We have 14 crystals that contain aluminium to choose from. We want one with a maximum zone-centre phonon frequency without LO shift of 505.43 cm⁻¹, give or take 20.00 cm⁻¹. Each candidate is calculated in turn with PBEsol in VASP. The mean atomic mass is already known for every candidate. Here it is:

| candidate | mean atomic mass (u) |
|---|---|
| AlCu2Pt (Heusler) | 87.29 |
| Li2LaAl3 (P6/mmm) | 38.96 |
| KHf2AlO6 (P4/mmm) | 51.91 |
| AlIn2As3 (P-3m1) | 80.23 |
| Al2SbAs (Pmn2_1) | 62.66 |
| Li2AlTl (Heusler) | 61.31 |
| GaAl3N4 (P3m1) | 25.84 |
| TaAl5CuW (P4/mmm) | 70.41 |
| YSc2Al2N5 (R-3m) | 30.28 |
| Al2GaAs2P (Imm2) | 50.75 |
| Al2Ga3Sb2As3 (R3m) | 73.14 |
| Al4C3 (R-3m) | 20.57 |
| La2AlInO6 (R-3) | 51.56 |
| Al2CuAgO4 (P-6m2) | 36.17 |

To choose, we use what earlier results show for crystals that contain aluminium. Those with a higher mean atomic mass mostly have a lower maximum zone-centre phonon frequency without LO shift. Our first calculation is for Al4C3. It gives 856.63 cm⁻¹. The result is too high. We move to a higher mean atomic mass and take Al2GaAs2P (50.75 u). It gives 423.62 cm⁻¹. From the last two results, a straight line points to a mean atomic mass of roughly 45.05 u. We take Li2LaAl3, with 38.96 u, as the closest. It gives 491.58 cm⁻¹. This is the crystal we were looking for.